The elastic constant C44 as a criterion for choosing among crystals of four elements

There are 11 crystals of four elements to choose from. We look for one with an elastic constant C44 of 70 GPa, within 3 GPa, calculating one candidate at a time with SevenNet-0+D3(BJ) in SevenNet 0.13.0. The volume per atom of each candidate has been calculated before. The table that follows reports these results.

<table>
<tr><th>candidate</th><th>structure</th><th>volume per atom (Å³)</th></tr>
<tr><td>ScTaGe2O8</td><td>I-4m2</td><td>11.376</td></tr>
<tr><td>LiTi2BiO6</td><td>P4/mmm</td><td>11.542</td></tr>
<tr><td>KLaZr2O6</td><td>P4/mmm</td><td>14.354</td></tr>
<tr><td>BaLiGaF6</td><td>P-31c</td><td>14.924</td></tr>
<tr><td>LiTa2AuO6</td><td>R3</td><td>11.703</td></tr>
<tr><td>Zn5Te2Se2S</td><td>R3m</td><td>24.110</td></tr>
<tr><td>Sb2As2Te5Se</td><td>R3m</td><td>28.342</td></tr>
<tr><td>YScAl2O6</td><td>P-3m1</td><td>11.123</td></tr>
<tr><td>SbAsTeSe2</td><td>R3m</td><td>25.809</td></tr>
<tr><td>ScAlGa2O6</td><td>R3</td><td>9.973</td></tr>
<tr><td>Al4TeSeS2</td><td>P3m1</td><td>23.982</td></tr>
</table>

Among crystals of four elements, a larger volume per atom has in earlier results mostly gone together with a lower elastic constant C44. The search draws on this tendency.

A first calculation for LiTa2AuO6 gives an elastic constant C44 of 19 GPa.

Since the value is too low, the next candidate should have a smaller volume per atom. For YScAl2O6 (11.123 Å³), the result is 129 GPa.

The result exceeds the target. We therefore turn to LiTi2BiO6, whose volume per atom of 11.542 Å³ is larger. Its value is 48 GPa.

The result falls short of the target. We therefore turn to ScTaGe2O8, whose volume per atom of 11.376 Å³ is smaller. Its value is 69 GPa.

The tolerance is satisfied. The search ends with this crystal.